### Selecting one of the films that contain arsenic by its surface energy

Target: a surface energy of 0.435 J/m², within 0.050 J/m². Candidates: 11 films that contain arsenic. Each is calculated with PBEsol in VASP 6.6.1, one at a time.

The mean nearest-neighbour distance of each candidate is known from earlier calculations:

```
candidate           crystal structure    film  mean nearest-neighbour distance (Å)
AlAs(10-10)                  wurtzite  10.4 Å                               2.4235
MnAs(100)                        Pnma  10.8 Å                               2.3848
Ga2InSb2As(100)                 I-4m2  11.0 Å                               2.8093
Al3SbAs2(100)                    Imm2   6.2 Å                               2.4851
NiRhAs(100)                    P4/nmm   3.6 Å                               2.3887
BaAgAs(11-20)                P6_3/mmc   9.1 Å                               2.7736
Al2AsP(11-20)                    P3m1   5.9 Å                               2.3628
AlGa2As2P(100)                  I-4m2   5.9 Å                               2.3986
CsZr2As2(100)                  I4/mmm   4.5 Å                               2.8118
Ru2AsP(100)                    Pmn2_1   4.8 Å                               2.3264
GaIn4Sb3As2(11-20)                R3m   8.9 Å                               2.6689
```

The choice is guided by earlier results for films that contain arsenic. In these, the surface energy is mostly lower where the mean nearest-neighbour distance is larger. First candidate: AlAs(10-10). Result: 0.709 J/m². The result exceeds the target. We move to Al3SbAs2(100), with a larger mean nearest-neighbour distance of 2.4851 Å, and get 0.763 J/m². This goes against the rule of thumb: Al3SbAs2(100) moved the value away from the target. So the mean nearest-neighbour distance alone does not decide it. We continue. To bring the value down, a crystal with a larger mean nearest-neighbour distance is chosen. This is GaIn4Sb3As2(11-20) (2.6689 Å), which gives 0.445 J/m². This crystal is the one that was looked for.